The question is which of 12 crystals of space group Pm that contain nitrogen has an effective hole mass of 0.342 mₑ, within 0.030 mₑ. The effective hole mass is calculated with PBEsol in Quantum ESPRESSO, one candidate at a time.

The table below lists the minimum direct gap for each candidate, taken from earlier calculations.

```
candidate    minimum direct gap (eV)
ZnAl2GeN4                       1.52
Si5GeN8                         4.15
Sc2GaBN4                        1.81
HfSi5N8                         3.03
YSc4In3N8                       1.15
Ga5In3N8                        0.75
YAl2Ga4InN8                     1.46
AlGa4In3N8                      0.76
K2S3N2O3                        1.19
Si4GeSnN8                       2.80
Sc4Al3GaN8                      0.62
La8Se3S3N4                      1.48
```

For crystals of space group Pm that contain nitrogen, earlier calculations indicate that where the minimum direct gap is larger, the effective hole mass is mostly larger as well. This trend steers the search.

1. The crystal Si4GeSnN8 comes first, and its effective hole mass turns out to be 1.190 mₑ.
2. That is too high, so a crystal with a smaller minimum direct gap is chosen next: Sc2GaBN4, whose minimum direct gap is 1.81 eV. It gives 1.151 mₑ.
3. To bring the result down, a crystal with a smaller minimum direct gap is needed, and Ga5In3N8, with a minimum direct gap of 0.75 eV, gives 0.261 mₑ.
4. A linear estimate through the previous two points places the target at a minimum direct gap near 0.85 eV. Of the untried candidates, AlGa4In3N8 with 0.76 eV lies closest and comes out at 0.332 mₑ.

The result lies within the allowed deviation from the target, and this crystal ends the search.